For C (single layer), which strain along the line at right angles to a shortest lattice vector under uniaxial stress brings the mean nearest-neighbour distance to 1.425 Å? We accept a result within 0.001 Å. Calculations are done with PBEsol, using GPAW. Runs are possible only at -2, -1, 0, +1 and +2 %.

At 0 %, the first run gives 1.419 Å.

The current result is too low. We know that stretching a crystal usually moves its atoms apart. So we move to +1 %. The result there is 1.422 Å.

Draw a straight line through the last two points. It hits the target near +2.0 %. The next run is at +2 % and gives 1.425 Å.

That is close enough to 1.425 Å. We stop here.